At which share of Co replaced by Ni does the lattice parameter a of Al2Co (antifluorite) reach 5.618 Å, give or take 0.002 Å? Calculations with HSE06 in the unnamed plane-wave code can answer that. Runs are possible at 0, 25, 50, 75 and 100 %, and at no other settings.

We start at 25 % and get 5.605 Å. Since the result falls short and one run says nothing about the direction, we try 0 %, which gives 5.591 Å. A straight line through the last two runs reaches the target at about 48 %. The nearest available setting is 50 %, which gives 5.617 Å. This meets the target of 5.618 Å within the tolerance, so no further runs are needed. In all, the search took three runs.